Tuning the in-plane stress of CdSnO3 (C2/m) through the biaxial strain in the (001) plane

The goal is to find the biaxial strain in the (001) plane at which the in-plane stress of CdSnO3 (C2/m) comes to -2.3 GPa, give or take 0.3 GPa. The tool for this is LDA, run in VASP. Runs were possible at a fixed set of values, namely -2, -1, +1 and +2 %.

A first run at +1 % returns 1.9 GPa.

The result is too high. Basic physics says that more stretching needs more tensile stress. This makes -2 % the sensible next setting. It returns -2.5 GPa. The search ends at -2 %, with a value of -2.5 GPa. It met the target after two runs.